Which value of the share of Mg replaced by Cd gives Mg3As2 (Pn-3m) the wanted lattice parameter a

At which share of Mg replaced by Cd does the lattice parameter a of Mg3As2 (Pn-3m) come to 6.171 Å, within 0.010 Å? We answered this with r2SCAN+D4 calculations in the unnamed code. Only 0, 16.7, 50, 83.3 and 100 % are available as settings for the runs.

At 100 %, the result is 6.353 Å. Since the first run used an extreme setting and came out too high, the search could only continue in one direction. 50 % was next and gave 6.225 Å.

A straight line through the last two runs reaches the target at about 29 %. The nearest available setting is 16.7 %, which gives 6.171 Å. The target is reached at 16.7 %, with 6.171 Å. In total we made three runs.

The table below lists all runs in the order in which they were made.

```json
[
  {"share replaced (%)": 100, "a (Å)": 6.353},
  {"share replaced (%)": 50, "a (Å)": 6.225},
  {"share replaced (%)": 16.7, "a (Å)": 6.171}
]
```